**Finding the pressure that gives ScB2 (P6/mmm) the entropy at 298 K I want**

The aim is to locate the pressure for which the entropy at 298 K of ScB2 (P6/mmm) comes to 10.7 J/(K·mol of atoms) within 0.1 J/(K·mol of atoms), using PBEsol in VASP 6.6.1. The choice is restricted to 0, 5, 10, 15 and 20 GPa, since those are the only settings at which runs can be made.

The first run, at 0 GPa, gives 11.1 J/(K·mol of atoms).
The first run used the setting at the very end of the range, and its result was too high, so the search continued with the settings on the only side left, beginning with 10 GPa. It gave 10.3 J/(K·mol of atoms).
A straight line through the last two runs reaches the target at about 5.0 GPa. The nearest available setting is 5 GPa, which gives 10.7 J/(K·mol of atoms).
The result is within the tolerance, which ends the search after three runs.